I search for the biaxial strain in the (111) plane that gives Mg3ZnTe4 (P-43m) a mean nearest-neighbour distance of 2.7208 Å (tolerance 0.0010 Å), calculating with PET-OMAD-S in UPET. The settings available to me are 0, +1.5, +3 and +4.5 %, and no others.

At 0 % the first run gives 2.7019 Å.

Stretching a crystal usually moves its atoms apart. With the current value too low, that points me to +3 %, and the run there gives 2.7210 Å. That is within the tolerance, so I stop here after two runs.